Matching a wanted effective electron mass among crystals that contain aluminium

Using HSE06 in VASP 6.6.1, I searched 16 crystals that contain aluminium for an effective electron mass of 0.382 mₑ, within 0.010 mₑ, one calculation at a time. I started from earlier calculations, which provide the band gap of every candidate, as listed below.

```
candidate            band gap (eV)
AlGa3Ag4Te8 (C2)              1.35
Al2PN (P3m1)                  0.33
Al3InP4 (Amm2)                2.08
AlGa3Ag4Se8 (C2)              1.62
GaAlAs2 (P3m1)                1.68
Zn2AlAgS4 (I-42m)             3.06
Al2CuAuS4 (I-4)               2.54
Al2O3 (R-3c)                  8.15
GaAlP2 (P3m1)                 2.34
Mg2AlCuS4 (I-42m)             3.52
AlCdAgTe3 (Cm)                1.28
Al3Ga2InSb6 (P3m1)            0.62
AlGa3Ag4S8 (C2)               2.48
AlGa3Sb3P (R3m)               0.69
Al2InSi3C3N3 (P31m)           4.10
AlHgNO (Pmma)                 3.24
```

Earlier results offer a useful hint for crystals that contain aluminium. Those with a larger band gap mostly also have a larger effective electron mass, so I chose with that in mind. First up is Al2PN, with an effective electron mass of 0.215 mₑ. The result is below the target, so I picked Al2CuAuS4, whose band gap is larger at 2.54 eV. It gives 0.221 mₑ. That is too low, so next comes a crystal with a larger band gap: Al2InSi3C3N3, with 4.10 eV. It gives 0.361 mₑ. Falling short of the target, I turned to a crystal with a larger band gap, Al2O3 at 8.15 eV. It gives 0.384 mₑ. This is the crystal I was looking for, and the search ends after four runs.